## Bismuth-doped crystals screened by change in volume per atom

The target was a change in volume per atom of 0.804 %, within 0.200 %, among 12 bismuth-doped crystals. Each candidate was calculated separately with PBE in VASP.

Before the search, the distance to the site's neighbours of each candidate was known from earlier calculations. The values were these.

```json
[
  {"candidate": "SnPbTeS", "crystal structure": "R3m", "defect": "Bi-doped, cell of 28 atoms", "mean distance to neighbours (Å)": 3.18},
  {"candidate": "Ga3SbAs2", "crystal structure": "P3m1", "defect": "Bi-doped, cell of 36 atoms", "mean distance to neighbours (Å)": 2.71},
  {"candidate": "Si3N4", "crystal structure": "P6_3/m", "defect": "Bi-doped, cell of 28 atoms", "mean distance to neighbours (Å)": 2.13},
  {"candidate": "LaSbTe", "crystal structure": "P4/nmm", "defect": "Bi-doped, cell of 24 atoms", "mean distance to neighbours (Å)": 3.34},
  {"candidate": "TiSnS4", "crystal structure": "Imma", "defect": "Bi-doped, cell of 36 atoms", "mean distance to neighbours (Å)": 2.78},
  {"candidate": "SiGeSn2O8", "crystal structure": "Cmmm", "defect": "Bi-doped, cell of 24 atoms", "mean distance to neighbours (Å)": 2.19},
  {"candidate": "Hf2SiSnO8", "crystal structure": "Pmmm", "defect": "Bi-doped, cell of 36 atoms", "mean distance to neighbours (Å)": 2.25},
  {"candidate": "ZrSi5N8", "crystal structure": "I-4", "defect": "Bi-doped, cell of 28 atoms", "mean distance to neighbours (Å)": 2.23},
  {"candidate": "CoSi2", "crystal structure": "fluorite", "defect": "Bi-doped, cell of 24 atoms", "mean distance to neighbours (Å)": 2.48},
  {"candidate": "GeSb2Te4", "crystal structure": "R-3m", "defect": "Bi-doped, cell of 28 atoms", "mean distance to neighbours (Å)": 3.15},
  {"candidate": "LiInMo3O8", "crystal structure": "P3m1", "defect": "Bi-doped, cell of 26 atoms", "mean distance to neighbours (Å)": 2.26},
  {"candidate": "SrTi2PbO6", "crystal structure": "P4mm", "defect": "Bi-doped, cell of 40 atoms", "mean distance to neighbours (Å)": 2.84}
]
```

Among bismuth-doped crystals, a larger distance to the site's neighbours had mostly gone with a smaller change in volume per atom in earlier results, and the candidates were chosen accordingly.

The first candidate, Bi-doped SrTi2PbO6, gave a change in volume per atom of 3.625 %.

The value lay above the target. Bi-doped LaSbTe, with a larger distance to the site's neighbours of 3.34 Å, was calculated next and gave 0.610 %.

This was the crystal that had been looked for, and the search ended.